What strain along [100] under uniaxial stress gives B2SbAs (Cm) the wanted minimum direct gap

Question: at which strain along [100] under uniaxial stress does the minimum direct gap of B2SbAs (Cm) reach 1.129 eV, within 0.008 eV? I answer it with evGW0@r2SCAN calculations in VASP. I did not relax the structures with the method used for these numbers. They were relaxed with HSE06 first. The settings available to me are 0, +1, +2 and +3 %, and no others.

Starting point: 0 %, giving 1.296 eV. My first run was at one end of the range of settings, and its value came out too high. That leaves only settings on one side, so I ran +2 % next. It gives 1.196 eV. Drawing a straight line through the last two results, I expect the target near +3.3 %. I run the closest setting, +3 %, and get 1.130 eV. This is close enough to 1.129 eV, and the search ends.

I list the runs above again in the table, in the order in which they were made.

| strain (%) | minimum direct gap (eV) |
|---|---|
| 0 | 1.296 |
| 2 | 1.196 |
| 3 | 1.130 |